# Target density among crystals that contain copper

To identify which of 10 crystals that contain copper has a density of 6.765 g/cm³, within 0.400 g/cm³, candidates are calculated singly with r2SCAN in the unnamed plane-wave code.

The candidates and their known mean atomic mass are as follows.

```
candidate              mean atomic mass (u)
CdCu2SiS4 (Aem2)                       49.5
Cu2PtW (P4/mmm)                       126.5
Tl2CuPb2O6 (I4/mmm)                    89.3
BaCu2S2 (I4/mmm)                       65.7
TaCuIr2 (P4/mmm)                      157.2
NiCu3 (I4/mmm)                         62.3
CuAgPt (half-Heusler)                 122.2
Al4Cu (I4/mmm)                         34.3
CuAuSn (I4/mmm)                       126.4
TiAlCu (Imma)                          46.1
```

As a guide, earlier data on crystals that contain copper show that the density is mostly higher for those whose mean atomic mass is higher. The search starts with CuAgPt, which gives 12.258 g/cm³. The result is too high. The next candidate, BaCu2S2, has a lower mean atomic mass (65.7 u) and gives 5.709 g/cm³. The result is too low. The next candidate, Tl2CuPb2O6, has a higher mean atomic mass (89.3 u) and gives 9.937 g/cm³. Outcome of the screening: no match. Expected range of mean atomic mass, from the results and the search rule: 65.7 u to 89.3 u. Untried candidates in that range: none. Closest computed value: 5.709 g/cm³, for BaCu2S2.